We run CP2K with PBE at several values of the pressure until the mean nearest-neighbour distance of TiPt3Si4 (Pm) lies within 0.0009 Å of 2.4520 Å. The setup permits runs at 0, 1.5, 3, 4.5 and 6 GPa. No intermediate or further settings enter the calculation.

Starting at 0 GPa, we find 2.4652 Å. The current value is too high. Since pressure usually brings the atoms closer together, the search moves to 1.5 GPa, which gives 2.4605 Å. A linear estimate from the last two runs places the target near 4.2 GPa. We run at 4.5 GPa, the closest setting available, and obtain 2.4518 Å. This is close enough to the target of 2.4520 Å, and the protocol ends after three runs.

All runs from this protocol appear below, in the order we carry them out.

```
pressure (GPa)  mean nearest-neighbour distance (Å)
0                                            2.4652
1.5                                          2.4605
4.5                                          2.4518
```